Log: screening crystals of four elements by formation energy

Target: a formation energy of -0.397 eV/atom, within 0.090 eV/atom, among 15 crystals of four elements. Calculations are PBE in Quantum ESPRESSO 7.5, one candidate per run. The mean atomic mass is already known for every candidate and is listed below.

<table>
<tr><th>candidate</th><th>structure</th><th>mean atomic mass (u)</th></tr>
<tr><td>Pt2Pb3SeS4</td><td>Cm</td><td>121.90</td></tr>
<tr><td>TiAl2CoNi2</td><td>P3m1</td><td>46.36</td></tr>
<tr><td>NaSr2ClO6</td><td>Fm-3m</td><td>32.97</td></tr>
<tr><td>Ca2VMnO6</td><td>P4/mmm</td><td>28.20</td></tr>
<tr><td>Sc2Ga2InN5</td><td>R-3m</td><td>41.42</td></tr>
<tr><td>Zn2Hg2SeS3</td><td>P3m1</td><td>88.39</td></tr>
<tr><td>CsKNa2Au4</td><td>Pmmm</td><td>125.73</td></tr>
<tr><td>In5AsP3N</td><td>Cc</td><td>75.60</td></tr>
<tr><td>Sr2Hf2Pb2As</td><td>Cc</td><td>145.93</td></tr>
<tr><td>LiTi4TlO8</td><td>F-43m</td><td>37.91</td></tr>
<tr><td>LaSc2AlO6</td><td>P3m1</td><td>35.18</td></tr>
<tr><td>AlInCdO4</td><td>Imma</td><td>45.46</td></tr>
<tr><td>HfTi2NbN4</td><td>Pmm2</td><td>52.89</td></tr>
<tr><td>K2TaBiO6</td><td>Fm-3m</td><td>56.41</td></tr>
<tr><td>NaAgN2O4</td><td>Cm</td><td>27.86</td></tr>
</table>

Earlier results for crystals of four elements show that those with a higher mean atomic mass mostly have a higher formation energy. I use this to choose the next candidate.

First run: HfTi2NbN4, with a formation energy of -1.546 eV/atom. The result is below the target, so I picked Zn2Hg2SeS3, with a higher mean atomic mass of 88.39 u. Result: -0.417 eV/atom. Good enough: this crystal meets the target, and it took two runs.